Which of 10 films that contain tantalum has a density of states near the Fermi level of 0.83 states/eV per atom, within 0.03 states/eV per atom? The candidates were calculated one at a time with r2SCAN in VASP 6.6.1 to answer this.

The table below lists the mean nearest-neighbour distance of each candidate, as known from earlier calculations.

```
candidate       crystal structure   film  mean nearest-neighbour distance (Å)
Ti2TaW3(11-20)               P3m1  9.0 Å                                2.649
TaWSi(010)                   Ima2  6.0 Å                                2.504
MgTaN2(110)                P4/mmm  6.5 Å                                2.107
TaB2(11-20)                P6/mmm  4.6 Å                                1.980
TiTaAl2C4(010)               C2/m  4.6 Å                                2.108
TaNbC(11-20)                 P3m1  6.2 Å                                2.110
TaWMo3(010)                    Cm  6.7 Å                                2.677
TaNbCN(11-20)                P3m1  7.4 Å                                2.131
TaNiB2(001)                  Pnma  8.1 Å                                1.979
TaW(110)                     Cmme  6.6 Å                                2.656
```

Earlier results for films that contain tantalum show that those with a larger mean nearest-neighbour distance mostly have a higher density of states near the Fermi level, and this guided the choice of candidates. Starting with TiTaAl2C4(010), the calculation yields 0.47 states/eV per atom. Being too low, the result leads to TaWSi(010), a candidate with a larger mean nearest-neighbour distance of 2.504 Å. Its calculation gives 0.84 states/eV per atom. This crystal meets the target within the tolerance and ends the search.